The aim is to find the biaxial strain in the (001) plane giving SrCl2 (fluorite) a band gap of 7.48 eV, accurate to 0.02 eV. Each run is a G0W0@LDA calculation in ABINIT. Structures were not relaxed in these runs but taken from a prior relaxation with PBEsol. Only the settings 0, +1, +2 and +3 % are available for runs.

The first run, at 0 %, gives 7.73 eV. The first setting tried sits at the edge of the range, and the result was too high. Only settings on one side are left to try. +2 % comes next and yields 7.49 eV. The result lies within the tolerance, which ends the search after two runs.